Which of 11 films that contain mercury has an electron affinity of 4.24 eV, within 0.06 eV? We calculated the electron affinity with HSE06 in VASP 6.6.1, one candidate at a time. These calculations were performed on structures relaxed earlier with PBE. Values of the band gap from earlier calculations are collected for all candidates in the following table.

```
candidate         crystal structure                    film  band gap (eV)
Hg3TeSeS(11-20)                P3m1                   8.9 Å           1.34
ZnHgSeS(11-20)                 P3m1                   8.3 Å           2.24
ZnCdHgSe3(11-20)               P3m1                   8.6 Å           1.92
Cu2HgI4(101)                  I-42m                   5.6 Å           2.35
ZnHg2SeS2(11-20)               P3m1                   4.2 Å           2.45
HgCdTe2(11-20)                 P3m1                  11.7 Å           1.51
TiHgN2(11-20)                  P3m1                   5.1 Å           2.35
ZnHgTeSe(11-20)                 R3m                   6.6 Å           1.86
Na2HgO2(110)                      –  7 Å, Hg at the surface           3.39
CdHgSeS(11-20)                  R3m                   8.6 Å           1.82
HgTe(110)               zinc blende                   7.1 Å           1.32
```

Earlier results for films that contain mercury show that those with a larger band gap mostly have a smaller electron affinity. This trend was used to guide the choice among the candidates. The first candidate, CdHgSeS(11-20), gives an electron affinity of 4.41 eV. Since the result is too high, ZnCdHgSe3(11-20), whose band gap is larger at 1.92 eV, was calculated next, giving 4.26 eV. This crystal thus satisfies the target of 4.24 eV within the tolerance and is the one sought.